The question is which biaxial strain in the (11-20) plane gives Mg3Zn4O7 (R3m) a volume per atom of 11.842 Å³, within 0.020 Å³. It was answered by calculations with rigid-ion Morse in LAMMPS. Calculations are available only at the following settings: -1, 0, +1 and +2 %.

The search begins at +2 %, which gives 12.101 Å³. The value so far is too high. Since stretching a crystal usually gives it more volume, the next setting to try is +1 %, which gives 11.970 Å³.

A straight line through the last two runs reaches the target at about 0.0 %. The nearest available setting is 0 %, which gives 11.847 Å³. That meets the target within the tolerance, which ends the search after three runs.

The table below lists every run described above, in the order in which they were made.

| strain (%) | volume per atom (Å³) |
|---|---|
| 2 | 12.101 |
| 1 | 11.970 |
| 0 | 11.847 |